## Density of states near the Fermi level among crystals of space group F-43m that contain bismuth

Using PBE in VASP, we calculate the density of states near the Fermi level of 9 crystals of space group F-43m that contain bismuth one by one until we find a density of states near the Fermi level of 0.551 states/eV per atom within 0.030 states/eV per atom. Earlier calculations give the volume per atom of each candidate, as listed in the table below.

```json
[
  {"candidate": "LiPtRhBi", "volume per atom (Å³)": 17.0},
  {"candidate": "AuHg2Bi", "volume per atom (Å³)": 24.7},
  {"candidate": "SrCaHfBiO6", "volume per atom (Å³)": 15.3},
  {"candidate": "BaSrCrBiS6", "volume per atom (Å³)": 25.1},
  {"candidate": "AgAu2Bi", "volume per atom (Å³)": 21.1},
  {"candidate": "BaSrCrBiO6", "volume per atom (Å³)": 14.6},
  {"candidate": "BaSrCrBiSe6", "volume per atom (Å³)": 29.2},
  {"candidate": "BaSrInBiSe6", "volume per atom (Å³)": 31.9},
  {"candidate": "BaNaNbBiO6", "volume per atom (Å³)": 15.2}
]
```

Earlier results for crystals of space group F-43m that contain bismuth show that those with a larger volume per atom mostly have a higher density of states near the Fermi level. We use this to decide which candidate to try next.

We start with AgAu2Bi and obtain 0.402 states/eV per atom. As the value falls short of the target, the next candidate is chosen with a larger volume per atom. This is AuHg2Bi (24.7 Å³), which yields 0.548 states/eV per atom. This crystal matches the target of 0.551 states/eV per atom, and the search ends after two runs.